The target is a transverse speed of sound of 2.065 km/s, with a tolerance of 0.080 km/s. There are 12 crystals that contain phosphorus to choose from. We calculate them one at a time, with MACE-MPA-0 in MACE. The mean atomic mass does not need to be calculated. The table below gives it for every candidate.

```
candidate,mean atomic mass (u)
In4SbP3 (P-43m),84.25
InP (zinc blende),72.90
Al6As4PN (Pm),42.21
Al3Ga2As4P (Imm2),55.11
Mg2PCl (P-6m2),28.76
AlSb3P4 (Pmm2),64.52
Ca4AsPO (I4mm),40.32
Al3AsPN (P3m1),33.47
GaIn3Sb2P2 (Amm2),89.96
Al4AsP3 (Cm),34.47
Al8In2Sb2As3P5 (Cm),53.43
B2PN (P3m1),16.65
```

For crystals that contain phosphorus, a higher mean atomic mass mostly goes with a lower transverse speed of sound. Earlier results show this. It helps us pick the next candidate.

Let us begin with Ca4AsPO. Its transverse speed of sound is 3.590 km/s. This result is too high. So we pick a crystal with a higher mean atomic mass. We choose InP, whose mean atomic mass is 72.90 u. It gives 2.510 km/s. A linear estimate from the last two results places the target near a mean atomic mass of 86.32 u. The closest remaining candidate is In4SbP3, at 84.25 u, giving 2.189 km/s. By a straight line through the last two points, the target lies near 88.63 u in mean atomic mass. GaIn3Sb2P2 (89.96 u) is nearest and gives 2.054 km/s. That is a match. The crystal meets the target of 2.065 km/s, and the search ends after four runs.